## Share of Ge replaced by Sb as a means of adjusting the maximum gap near the Fermi level of GeTe (sheet)

Calculations with PBEsol in VASP were used to find the share of Ge replaced by Sb at which GeTe (sheet) has a maximum gap near the Fermi level of 0.698 eV, within 0.030 eV. The crystal structures had been relaxed beforehand with a different method, PBE. Runs can be performed at 0, 5.56, 12.5 and 25 %, and at no other setting.

The first run, at 12.5 %, gave 0.451 eV. Since one run alone gives no direction and the value was too low, a second run followed at 25 %. It yielded 0.340 eV. The direction of the last step was wrong. A run on the other side, at 5.56 %, gave 0.681 eV. This lies within the tolerance of the target value. No further runs are needed.